Finding a chosen elastic constant C12 among crystals of space group P4/mmm

Here the question is which of 9 crystals of space group P4/mmm gives an elastic constant C12 of 132.03 GPa. A deviation of 5.00 GPa is allowed. The elastic constant C12 is calculated candidate by candidate, using SevenNet-l3i5 in SevenNet. For each candidate, the volume per atom has already been calculated. The values are collected below.

```
candidate,volume per atom (Å³)
Al2CoRu,12.7
ZrSn2PbO6,15.2
Ba2NbBiO6,16.4
AlNi2Cu,11.5
CdCuO2,11.8
TiCrN2,9.3
Cr6PdRuN2,11.4
RbLaHf2S6,24.4
YHF2,20.6
```

Among crystals of space group P4/mmm, a larger volume per atom mostly goes with a lower elastic constant C12. Earlier results show this. We use it to pick the next candidate. Start with TiCrN2. The calculation gives 170.64 GPa. The value is too high. The next crystal, Al2CoRu, has a larger volume per atom: 12.7 Å³. It gives 132.04 GPa. The value lies within the tolerance. The crystal we wanted has been found.